Here we look for a pressure that brings the density of Mg2SnO4 (spinel) to 5.16 g/cm³. The tolerance is 0.01 g/cm³. The runs use PBEsol in VASP. Keep the available settings in mind. They are 0, 2.5, 5 and 10 GPa, and nothing in between.

Our first setting is 0 GPa. It gives 4.86 g/cm³. The last value was too low. Since pressure raises the density, the right move is toward 2.5 GPa. The result there is 4.94 g/cm³. Draw a straight line through the last two results. It hits the target near 9.4 GPa. We run at 10 GPa, the closest setting we have, and get 5.15 g/cm³. That falls within the tolerance. We are done after three runs.

Below is a list of every run just described, kept in the order they were carried out.

```
pressure (GPa)  density (g/cm³)
0                          4.86
2.5                        4.94
10                         5.15
```